For TaNbAsP (Imm2), the biaxial strain in the (010) plane was sought at which the density equalled 9.35 g/cm³ to within 0.02 g/cm³. The density was calculated with SevenNet-0 using SevenNet. No settings other than -3.6, -2.4, -1.2 and 0 % could be used for the runs.

A first calculation was carried out at 0 % and gave 9.24 g/cm³. The current value was too low, and because stretching a crystal usually lowers its density, the search turned to the side this implied. At -2.4 % the result was 9.44 g/cm³. A linear estimate from the last two runs placed the target near -1.3 %. The run was made at the closest available setting, -1.2 %, and gave 9.34 g/cm³. As this was within the tolerance, the search stopped at that point.